## Locating a prescribed effective electron mass among crystals that contain magnesium

A search was undertaken among 10 crystals that contain magnesium for an effective electron mass of 0.268 mₑ, within 0.010 mₑ. Candidates are treated individually, with PBE+D3 in CP2K. Before the present calculations, PBEsol had been used to relax the crystal structures. The minimum direct gap of each candidate is known from earlier calculations and is listed below.

| candidate | structure | minimum direct gap (eV) |
|---|---|---|
| MgZn5O6 | P31m | 1.152 |
| MgZn4CdS6 | C2 | 2.095 |
| Mg2ZnHg2Te5 | Cm | 0.692 |
| MgZn4CdSe6 | C2 | 1.321 |
| Mg2SiSnN4 | I-4 | 2.660 |
| Mg2AlTlCl8 | Cmmm | 3.574 |
| Mg3Zn5Se4S4 | Pm | 1.875 |
| Mg5Zn2O7 | C2/m | 3.355 |
| MgZnO2 | C2/m | 2.361 |
| MgZnSi2N4 | P2_1 | 4.137 |

Within crystals that contain magnesium, earlier results suggest that the effective electron mass is mostly larger where the minimum direct gap is larger. The candidates are chosen with this in mind.

The search started from Mg2AlTlCl8, for which the calculated effective electron mass is 0.643 mₑ. The last result is too high, so a crystal with a smaller minimum direct gap was taken next: MgZn5O6, with a minimum direct gap of 1.152 eV. It gave 0.192 mₑ. A straight line through the last two results places the target at a minimum direct gap of about 1.560 eV. Of the remaining candidates, MgZn4CdSe6 comes nearest, at 1.321 eV, and it gave 0.108 mₑ. For MgZn4CdSe6, the rule of thumb did not hold: the result moved away from the target. Evidently more than the minimum direct gap is involved, and the search proceeds. Since the value falls short of the target, the next candidate was chosen with a larger minimum direct gap. This is MgZnO2, at 2.361 eV, and the result was 0.271 mₑ. The search ends with MgZnO2, whose value of 0.271 mₑ satisfies the target of 0.268 mₑ. In total, four runs were required.